At which share of Cl replaced by Br does the lattice parameter a of ZrHfCl8 (P2) come to 6.33 Å, within 0.02 Å? The question is addressed by calculations with PBE+D3(BJ), carried out in GPAW 26.7.0. Calculations are available only at 0, 37.5, 50, 87.5 and 100 %, so the question can be answered only for these settings.

A first calculation is made at 100 % and gives 6.52 Å. Because the opening run at the extreme end of the range already produced a value above the target, the search could move in one direction only. At 87.5 % the result was 6.45 Å. A linear estimate based on the last two results gives about 66 %. At 50 %, the nearest available setting, the value is 6.34 Å. In total three runs were needed, as this result falls within the tolerance.